Goal: a lattice parameter a of 3.016 Å for Mo (bcc), within 0.009 Å, by varying the share of Mo replaced by V. All runs use rSCAN in VASP. Calculations can be run at 0, 25, 50, 75 and 100 % and at no other settings.

Starting at 50 %, the result is 3.056 Å. To find the direction from a result that is too high, a second run is made at 100 %, giving 2.979 Å. The linear estimate from the last two runs is about 76 %. The next run uses the nearest available setting, 75 %, and gives 3.022 Å. This is within the tolerance, so the search ends.

For reference, the runs described above are listed below in the order they were carried out.

| share replaced (%) | a (Å) |
|---|---|
| 50 | 3.056 |
| 100 | 2.979 |
| 75 | 3.022 |